### FeC5O5 (C2/c): lattice parameter b as controlled by pressure

Target: a lattice parameter b of 6.511 Å ± 0.030 Å for FeC5O5 (C2/c). The setting varied is pressure, and each run is an HSE06+D3 calculation in VASP. The available settings are limited to 0, 1.5, 3 and 6 GPa.

A first calculation at 0 GPa returns 6.742 Å.

It is known that pressure usually shortens the lattice parameters. As the value at this point was too high, 1.5 GPa was chosen next and returned 6.512 Å. This meets the target within the tolerance, and the search finished after two runs.